The aim is to identify, among 12 crystals of space group Pm-3m, one whose Debye temperature equals 863.9 K within 20.0 K. Each candidate is calculated separately in VASP using PBEsol.

The following table lists the volume per atom of the candidates, taken from previous calculations.

```
candidate	volume per atom (Å³)
Rb4I3Cl	45.878
Hf3TaC4	11.835
Ba3CdO4	18.993
LaRh3B	15.070
SrB6	10.403
K8Te3Se	42.348
ZnCd3O4	12.360
La3InC	27.573
MgCd3O4	12.378
K4ICl3	34.337
Ta3AlC	15.389
Ni3AgC	10.812
```

In earlier results for crystals of space group Pm-3m, those with a larger volume per atom have, for the most part, a lower Debye temperature. The selection of candidates takes this into account. For the first candidate, K4ICl3, the calculation yields 193.0 K. Too low. The search turns to SrB6, whose volume per atom of 10.403 Å³ is smaller, and finds 854.2 K. With this result inside the tolerance, the crystal sought has been found after two runs.